Target: a density of states near the Fermi level of 0.671 states/eV per atom within 0.010 states/eV per atom for Mn2Al3Co (P4/mmm). Variable: biaxial strain in the (001) plane. Calculations: PBEsol, VASP. Given: calculations can be carried out at -3, -1.5, 0, +1.5 and +3 % and at no intermediate or further setting.

Starting at 0 %: 0.470 states/eV per atom.
The value is too low. One run does not give the direction, so a second run follows at -1.5 %: 0.449 states/eV per atom.
Going the other way, to +3 %: 0.674 states/eV per atom.
The result lies within the tolerance around the target 0.671 states/eV per atom. The search stops after three runs.